We determine the biaxial strain in the (0001) plane at which the volume per atom of TaN (WC type) reaches 10.881 Å³ to within 0.030 Å³, using LAK calculations in VASP. Runs are available exclusively at -3, -2, -1 and 0 %, and no intermediate settings were examined.

The first calculation, at 0 %, gives 11.068 Å³. The present value is too high. Because stretching a crystal usually gives it more volume, the appropriate next setting is -2 %, and this yields 10.703 Å³. A linear estimate based on the last two runs places the target near -1.0 %. The closest setting available is -1 %, which yields 10.884 Å³. As this matches 10.881 Å³ within the tolerance, the procedure is complete after three runs.